We determine the biaxial strain in the (010) plane at which the band gap of TiSi3O8 (C2/m) reaches 2.31 eV within 0.01 eV, using PBEsol+U calculations in VASP. Before the present calculations, each structure was relaxed with PBE. Runs are available at 0, +0.75, +1.5 and +2.25 % and at no intermediate values.

A first calculation at +1.5 % returns 2.25 eV.

This is too low, and one run does not indicate the direction, so a second run at +0.75 % follows. It gives 2.21 eV.

Linear estimation from the last two points suggests about +2.62 %, so +2.25 % is run next, yielding 2.31 eV.

Since this matches the target of 2.31 eV within the tolerance, no further runs are needed.